### Y2Sc2InN5 (I4/mmm): determination of the biaxial strain in the (001) plane required for a specified minimum direct gap

We require the biaxial strain in the (001) plane that brings the minimum direct gap of Y2Sc2InN5 (I4/mmm) to 0.245 eV (tolerance 0.005 eV). Runs were made with FLEUR MaX-R8.1 at the PBE level. Relaxed structures from PBEsol served as the starting point for these calculations. For this study, calculations are possible at -2.4, -1.6, -0.8 and 0 % and at no other setting.

The initial run was made at 0 % and gave 0.276 eV.

Because the first setting was at the edge of the range and its value was too high, the remaining settings all lie in one direction. −1.6 % follows and returns 0.214 eV.

A straight line through the last two runs suggests −0.80 %. The nearest setting that can be used is −0.8 %, giving 0.247 eV.

The search is complete after three runs: −0.8 %, with a value of 0.247 eV.